## Biaxial strain in the plane normal to [001] needed for a given band gap of NaNbO3 (cubic perovskite)

For NaNbO3 (cubic perovskite), the biaxial strain in the plane normal to [001] is adjusted until the band gap comes to 2.10 eV, within 0.01 eV. The band gap is calculated with r2SCAN in the unnamed plane-wave code. Runs are available only at -2.18, -1.73, -1.1 and 0 %.

Starting at -2.18 %, the calculation gives 2.17 eV. The starting setting was the most extreme one available. Its value exceeded the target. Settings on the far side do not exist, so the search moved the other way. With -1.73 %, the value is 2.15 eV. The last two runs, joined by a straight line, point to about -0.61 %. The next run is at -1.1 %, the nearest setting. It gives 2.13 eV. From a straight line through the last two runs, the target lies at about -0.16 %. At 0 %, the nearest setting, the result is 2.09 eV. This value lies close enough to the target of 2.10 eV. The search is complete.